# Which of the crystals that contain europium comes closest to the wanted maximum atomic spin moment

The goal is a maximum atomic spin moment of 6.71 μB, within 0.01 μB, among 11 crystals that contain europium. The candidates are calculated one by one with PBE+U in VASP. Below is the volume per atom of every candidate as obtained in earlier calculations.

| candidate | structure | volume per atom (Å³) |
|---|---|---|
| Ba5Eu2Pd13 | P-3m1 | 22.53 |
| Eu2Hg2RhGe5 | Ibam | 22.78 |
| Eu2YGa6Ni9 | P6/mmm | 15.56 |
| Eu3Ir4Ge16 | I4/mmm | 20.89 |
| Eu2Zn6Ge3 | P-62m | 20.14 |
| EuAuSn2 | Cmcm | 27.31 |
| EuPd2Sn2 | P4/nmm | 23.61 |
| Eu2CoSi2O7 | P-42_1m | 14.31 |
| Eu4BC4 | Pbam | 21.51 |
| Eu2Ru5Ge9 | I4/mmm | 17.08 |
| EuAl2Bi2O7 | R32 | 17.26 |

Since earlier results for crystals that contain europium show that those with a larger volume per atom mostly have a larger maximum atomic spin moment, we let the volume per atom guide which candidate comes next. The search begins with EuPd2Sn2, at 6.73 μB. That is too high, so a crystal with a smaller volume per atom is next: Eu3Ir4Ge16, whose volume per atom is 20.89 Å³. It gives 6.74 μB. Contrary to the rule of thumb, Eu3Ir4Ge16 takes us further from the target, which shows that the volume per atom alone does not decide the outcome. We carry on from here. Because the result is too high, we choose EuAl2Bi2O7 next, whose volume per atom of 17.26 Å³ is smaller. Its value is 6.72 μB. That matches the target of 6.71 μB closely enough, and this crystal is the one the search was after.